The mean nearest-neighbour distance of W3MoN4 (Pmn2_1) depends on the share of W replaced by Hf. The setting at which it reaches 2.242 Å, within 0.004 Å, is located here by calculations with r2SCAN in the unnamed code. Only the settings 0, 33.3, 50, 83.3 and 100 % are accessible to calculation.

A first calculation at 50 % yields 2.190 Å. Being too low, this value calls for a second run, since the direction of change cannot be inferred from one result. At 83.3 % the value is 2.210 Å. Since the last result approached the target without reaching it, the setting is moved further on, to 100 %, yielding 2.242 Å. This result agrees with the target of 2.242 Å within the tolerance, and the search ends after three runs.